Target change in volume per atom in point defects in crystals that contain nitrogen

Using PBEsol in Quantum ESPRESSO 7.5, the change in volume per atom is calculated for candidates from 13 point defects in crystals that contain nitrogen in turn until one lies within 0.200 % of 3.674 %.

Earlier calculations give the distance to the site's neighbours for every candidate, as shown in the following table.

| candidate | crystal structure | defect | mean distance to neighbours (Å) |
|---|---|---|---|
| YSc2N3 | Immm | Ga-doped, cell of 30 atoms | 2.3060 |
| ZrHfTiN3 | P3m1 | C-doped, cell of 24 atoms | 2.1852 |
| SiGe5N8 | Pm | 20% Al | 1.8575 |
| ZrHf5N6 | C2/m | 16.7% Se | 2.5758 |
| Ti3VC2N2 | R3m | 12.5% S | 2.3110 |
| TiNbN2 | P3m1 | 25% C | 2.0123 |
| HfMoN2 | P-6m2 | 25% V | 2.1213 |
| Ta2W3CN4 | P-6m2 | S-doped, cell of 40 atoms | 2.3168 |
| Hf2TiC2N | I4mm | Zr-doped, cell of 30 atoms | 2.2672 |
| Ta2Mo2CN3 | P3m1 | 25% W | 2.1945 |
| TaNbCN | P-6 | 16.7% P | 2.3667 |
| Ga2AsN | R3m | 25% Te | 2.5622 |
| Ta2NbN3 | P-6 | 25% Zr | 2.1143 |

In earlier results for point defects in crystals that contain nitrogen, the distance to the site's neighbours and the change in volume per atom mostly rise together: a larger distance to the site's neighbours comes with a larger change in volume per atom. This is used to select candidates.

Ga-doped YSc2N3 is calculated first and gives -0.551 %. The value falls short of the target, so the search moves to a larger distance to the site's neighbours. ZrHf5N6 with 16.7% Se, at 2.5758 Å, gives 10.964 %. Fitting a straight line to the last two points gives a target distance to the site's neighbours near 2.4050 Å. TaNbCN with 16.7% P, with 2.3667 Å, is the nearest candidate left and gives 3.569 %. The result matches the target of 3.674 % within the tolerance, so this crystal is the one sought.